At which thickness of a film with (111) faces the mean nearest-neighbour distance of Rb2Se (antifluorite) comes to 3.482 Å, within 0.001 Å, is settled here by calculations with PBE+D3(BJ) in CP2K 2026.2. Only the settings 4.6, 9.2, 13.8 and 18.4 Å were available for the runs.

A first run is made at 4.6 Å and gives 3.502 Å. A value that is too high at an end of the range leaves just one direction to go. So the search moves to 9.2 Å. This run gives 3.489 Å. Although the last step moved toward the target, it fell short, and 13.8 Å is tried next, giving 3.482 Å. With this value inside the tolerance, the search is complete after three runs.

Gathered here, in order of execution, are all the runs discussed in the preceding paragraphs.

```
thickness (Å)  mean nearest-neighbour distance (Å)
4.6                                          3.502
9.2                                          3.489
13.8                                         3.482
```